Which of 11 crystals of space group Amm2 has an effective hole mass of 1.83 mₑ, within 0.05 mₑ? We calculate the effective hole mass one candidate at a time with PBE in SIESTA. All structures have already been relaxed with r2SCAN, and we use them as they are. The table shows the minimum direct gap of every candidate, taken from earlier calculations.

```
candidate  minimum direct gap (eV)
RbScHf2O6                    3.619
KLaHf2O6                     3.729
CsScHf2O6                    3.663
ScTaSn2O6                    2.508
NaScHf2O6                    3.591
Ba2ScTaO6                    1.653
KHf2BiO6                     3.902
ScTaPb2O6                    2.890
Hf2SnPbO6                    2.445
ScTaGe2O6                    3.072
NaLaZr2O6                    3.628
```

Earlier results for crystals of space group Amm2 show that those with a larger minimum direct gap mostly have a larger effective hole mass, and this guides the choice.

1. We start with NaScHf2O6, which gives 1.76 mₑ.
2. The last value lies below the target, so the next candidate needs a larger minimum direct gap. We choose CsScHf2O6 (3.663 eV), which gives 1.86 mₑ.

This crystal meets the criterion, and the search closes.